Among 16 crystals that contain silicon, which one has a density of 16.46 g/cm³ to within 0.50 g/cm³? We calculate the density with r2SCAN in VASP, taking one candidate at a time.

The table below gives the mean atomic mass of each candidate, which is known beforehand.

| candidate | structure | mean atomic mass (u) |
|---|---|---|
| Si4Ge3Sn2C3 | Cm | 50.3 |
| NbWSi2Ge2 | C2/m | 79.7 |
| WSi3O8 | Cmmm | 33.0 |
| HfTiSi2 | P2_1/m | 70.6 |
| HfV2SiC4 | P3m1 | 44.6 |
| TaVSi2 | R-3m | 72.0 |
| Pt6SiGeSn | P-6 | 154.4 |
| Zr10AlSi6Sn | P-31m | 68.1 |
| Pt2Si | I4/mmm | 139.4 |
| SrCaSi | Pnma | 51.9 |
| Si6GeSn3C2 | Cm | 51.8 |
| HfSi2SnO8 | Fmm2 | 40.1 |
| ZrHf3Si2Ge2 | Pm | 103.5 |
| HfWSi2O8 | Imm2 | 45.5 |
| SiGe3Sn6 | Pm | 95.8 |
| NaSiPb | P6_3/mmc | 86.1 |

We know from earlier results that, within crystals that contain silicon, a higher mean atomic mass usually comes with a higher density, and we let this guide the choice.

1. The first candidate is TaVSi2. Its density is 7.65 g/cm³.
2. The result lies below the target, and we therefore turn to a crystal with a higher mean atomic mass: Pt6SiGeSn, whose mean atomic mass is 154.4 u. It gives 16.13 g/cm³.

Since the result falls within the tolerance, the search ends with this crystal.